### Finding the biaxial strain in the (001) plane that gives CaF2 (fluorite) a chosen effective hole mass

At what biaxial strain in the (001) plane does the effective hole mass of CaF2 (fluorite) come to 1.834 mₑ, within 0.006 mₑ? Calculations with r2SCAN+rVV10 in VASP answer this. The atomic positions and cell shapes were relaxed in advance, using PBEsol. The available settings are limited to -3, -2, -1 and 0 %.

The first calculation is done at -2 %. It comes out at 1.875 mₑ. Since the value is too high and one run shows no direction, we add a run at -3 %. It comes out at 1.836 mₑ. The result is close enough to the target, so we are done after two runs.